A target minimum direct gap among crystals that contain nitrogen

Using GPAW and PBEsol, the minimum direct gap of 16 crystals that contain nitrogen is calculated one candidate at a time until a value of 2.66 eV within 0.10 eV is found. The geometries used here were obtained from an earlier relaxation with PBE. Known values of mean atomic mass for all candidates are given in the following table.

| candidate | mean atomic mass (u) |
|---|---|
| GeSnN2 (Ima2) | 55 |
| BaCNClO (P2_1/m) | 43 |
| HfSiGe2N4O2 (P1) | 44 |
| Zr3Si3N8 (Pm) | 34 |
| Sr2InSbN4 (C2/m) | 58 |
| Sc5GaN6 (C2/m) | 32 |
| Al3Ga5N8 (Cm) | 34 |
| Si5GeN8 (I-4) | 23 |
| GaInN2 (Pmn2_1) | 53 |
| Ga3InN4 (Cm) | 48 |
| AlN (wurtzite) | 20 |
| Y3AlN4 (P-43m) | 44 |
| YGa3N4 (Cm) | 44 |
| GaAlN2 (R-3m) | 31 |
| ScAlN2O8 (C2) | 19 |
| HfGe2N4 (Pm) | 54 |

The choice is guided by earlier results for crystals that contain nitrogen, in which a higher mean atomic mass mostly came with a smaller minimum direct gap. The minimum direct gap of Al3Ga5N8, taken first, comes out as 2.48 eV. With the result too low, Sc5GaN6 is calculated next, as its mean atomic mass of 32 u is lower. The value obtained is 0.77 eV. The result for Sc5GaN6 moved away from the target, against the rule of thumb, so the mean atomic mass is not all that counts. The search is continued. As the last value lies below the target, ScAlN2O8, with a lower mean atomic mass of 19 u, follows. It yields 3.88 eV. A linear estimate from the last two results places the target at a mean atomic mass near 24 u. The closest remaining candidate is Si5GeN8, at 23 u, which yields 3.62 eV. With the result too high, GaAlN2 is calculated next, as its mean atomic mass of 31 u is higher. The value obtained is 2.61 eV. The crystal sought is thereby found, and no further candidates are examined.